We want the biaxial strain in the (001) plane that brings the density of Hf2NiRu (P4/mmm) to 13.538 g/cm³, with a tolerance of 0.020 g/cm³. To find it, we run calculations with PBEsol in Quantum ESPRESSO 7.5 at several settings. Keep in mind that results can be obtained for -1, 0, +1 and +2 % only, so those are the settings we can check.

Our first try is at 0 %, and it comes out at 13.397 g/cm³.
So far the result is too low. Here it helps that stretching a crystal usually lowers its density. Following that, we move to -1 %, which gives 13.534 g/cm³.
That is within the tolerance of the target, so no further runs are needed.